**Biaxial strain in the (001) plane as a means of setting the density of Ti2CdPb (Pmmm)**

Using the unnamed code at the PBE level, we search for the biaxial strain in the (001) plane at which the density of Ti2CdPb (Pmmm) equals 8.58 g/cm³ within 0.02 g/cm³. The available runs are restricted to settings of -1.5, -0.75, 0, +0.75 and +1.5 %.

We begin at 0 %, which gives 8.67 g/cm³. The value obtained so far is too high. Since stretching a crystal usually lowers its density, the next run used +1.5 %, which gave 8.50 g/cm³.

A linear estimate from the last two runs gives about +0.79 %. The nearest setting that can be used is +0.75 %, yielding 8.59 g/cm³. The result agrees with the target of 8.58 g/cm³ within the tolerance, which concludes the search.